Using r2SCAN in VASP, we search for the biaxial strain in the (001) plane at which Al2Ga3InN6 (Cm) has a mean nearest-neighbour distance of 1.918 Å, to within 0.001 Å. Calculations are available only at -1, 0, +1 and +2 %.

The calculation at 0 %, the starting point, gives 1.928 Å.

The value so far is too high. Since stretching a crystal usually moves its atoms apart, the next run used -1 %, which gave 1.917 Å. The result meets the target of 1.918 Å within the tolerance, ending the search after two runs.